**Looking through crystals that contain tin for a given minimum direct gap**

I am looking for a crystal among 11 crystals that contain tin whose minimum direct gap is 2.08 eV, within 0.10 eV. Each candidate is calculated in turn with TPSS in VASP. The structures used here come from earlier relaxations with LDA. For all candidates the mean atomic mass is known in advance:

| candidate | structure | mean atomic mass (u) |
|---|---|---|
| WSnO5 | Pmn2_1 | 55 |
| Ge3Sn3N8 | Pm | 49 |
| Mg4SnTe2S3 | I4mm | 57 |
| SnO2 | fluorite | 50 |
| SnSiO4 | I4_1md | 35 |
| SiGeSnO6 | P2 | 35 |
| Sr2TiSnO6 | P4mm | 44 |
| Li2MoSnO6 | R-3 | 32 |
| TiSnPb2O6 | Pmm2 | 68 |
| Si14GeSn | P-42m | 37 |
| ZrSnS4 | Imma | 56 |

Earlier results for crystals that contain tin show that those with a higher mean atomic mass mostly have a smaller minimum direct gap. This guides the choice of the next candidate. I start with ZrSnS4, which gives 0.50 eV. That is too low, so the next candidate should have a lower mean atomic mass: Sr2TiSnO6, with 44 u. It gives 3.45 eV. A straight line through the last two results puts the target at a mean atomic mass of about 50 u. Of those left, SnO2 comes nearest (50 u). It gives 2.09 eV. The search ends with SnO2, which gives 2.09 eV, close enough to 2.08 eV, after three runs.